Which of the crystals of space group R3m has the wanted elastic constant C11

Among 15 crystals of space group R3m, which one has an elastic constant C11 of 334.0 GPa (within 10.0 GPa)? We compute candidates singly with PET-OMat-S in UPET. Earlier calculations give the mean nearest-neighbour distance of each candidate, as the following table lists.

| candidate | mean nearest-neighbour distance (Å) |
|---|---|
| MgCd4SeS4 | 2.5520 |
| In3Au2Sb | 2.9010 |
| Hg7Te5Se2 | 2.8093 |
| NiAgAsI | 2.5940 |
| Ga2In2SbAs3 | 2.5837 |
| CuHgTeS | 2.4483 |
| ZnCd3Te3Se | 2.7310 |
| TiNi2Cu | 2.5332 |
| Cd7Te5Se2 | 2.7881 |
| Ti3TaCo8 | 2.4782 |
| CoNiPdWSi8 | 2.3706 |
| Ga5Sb4P | 2.5934 |
| Zn7Te5Se2 | 2.5926 |
| WMoC | 2.1292 |
| Ga4InAs5 | 2.5051 |

Among crystals of space group R3m, a larger mean nearest-neighbour distance mostly goes with a lower elastic constant C11, according to earlier results. This guides our choice of candidates. First we compute In3Au2Sb and find an elastic constant C11 of 66.3 GPa. Too low, so we turn to a smaller mean nearest-neighbour distance and pick Ti3TaCo8 (2.4782 Å). The result is 328.7 GPa. That matches the target 334.0 GPa within the tolerance, and the search stops at this crystal after two runs.